# The biaxial strain in the (001) plane at which ScAlGaN3 (I4mm) reaches a given minimum direct gap

For ScAlGaN3 (I4mm), which biaxial strain in the (001) plane gives a minimum direct gap of 0.80 eV, within 0.01 eV? Each run is a PBE calculation in FLEUR. A relaxation with PBEsol preceded these calculations. Only the following settings are available: -3, -2, -1 and 0 %.

At 0 %, the first run gives 0.83 eV.

The first run used a setting at one end of the range. Its result was too high. Only settings on one side remain. The next run uses −1 % and gives 0.80 eV. The tolerance is met. The search stops here.